Tuning the density of MgMoN2 (P6_3/mmc) by pressure

To find the pressure at which the density of MgMoN2 (P6_3/mmc) comes to 6.479 g/cm³ within 0.020 g/cm³, we ran PET-OMat-S calculations in UPET. Calculations could be set up at 0, 4, 8, 12 and 16 GPa and at no other settings.

The first run, at 16 GPa, gave 6.647 g/cm³. Because pressure raises the density and the last result was too high, the next setting followed directly: 12 GPa. Its run gave 6.567 g/cm³. Drawing a straight line through the last two results put the target near 7.6 GPa. The closest setting we could use was 8 GPa. It gave 6.483 g/cm³. That result met the target of 6.479 g/cm³, and no further runs were made.

The table below lists every run in the order it was carried out.

```
pressure (GPa)  density (g/cm³)
16                        6.647
12                        6.567
8                         6.483
```